Screening of crystals that contain phosphorus for a specified effective electron mass

The task is to find which of 12 crystals that contain phosphorus has an effective electron mass of 0.696 mₑ, to within 0.040 mₑ. The effective electron mass is calculated for one candidate at a time with PBE+D3(BJ) in VASP.

For each candidate, the band gap from previous calculations is tabulated below.

```
candidate  structure  band gap (eV)
B6PN5          P-6m2           0.48
LiPO3            R3m           3.12
P2Se3           Pnma           0.34
As4P3Br3          Cm           0.40
Al2AsPO8        P222           3.49
AsPO4           Pnma           4.62
Ga2B4P3N3       Amm2           0.68
Cd2SbPS6          Cm           1.30
RbAlPBr           Cc           2.08
LiPNF            R3m           1.16
LiAlSn2P4        I-4           1.23
SbPF10           P-1           4.07
```

The selection draws on earlier results for crystals that contain phosphorus, in which a larger band gap has mostly been accompanied by a larger effective electron mass.

We began with B6PN5, which gives 0.104 mₑ. The value falls short of the target. We therefore moved to Al2AsPO8, whose band gap is larger at 3.49 eV, and obtained 0.671 mₑ. This crystal fits the target, and the search stops here.